Calculations with PBEsol in VASP determine the strain along [0001] under uniaxial stress at which the minimum direct gap of AlIn3AsP3 (P3m1) comes to 0.467 eV, within 0.020 eV. The available settings are limited to -0.75, 0, +0.75 and +1.5 %.

A first calculation at 0 % yields 0.571 eV. With the result too high and only one run so far, a second is made at +0.75 %: 0.500 eV.

The change was in the right direction but too small. Going further, to +1.5 %, gives 0.425 eV. Between the adjacent settings +0.75 % and +1.5 %, the result passes the target of 0.467 eV. Both values miss the tolerance. The best available is +0.75 %, giving 0.500 eV. Interpolating linearly, the target would be reached at about +1.08 %.